At which volume per atom does the pressure of CdTe (zinc blende) reach 5.2 GPa, within 0.3 GPa? Calculations with r2SCAN0 in VASP 6.6.1 answer this. The calculations are limited to 31.605, 32.263, 32.922, 34.239, 34.897 and 35.284 Å³.

Starting at 32.922 Å³, we obtain 2.8 GPa.

So far the result is too low, and a smaller volume means a higher pressure. The search therefore moves to 31.605 Å³, with 5.3 GPa.

The target, 5.2 GPa, is met within tolerance, and the search ends.

An interpolated setting of about 31.658 Å³ would give exactly 5.2 GPa.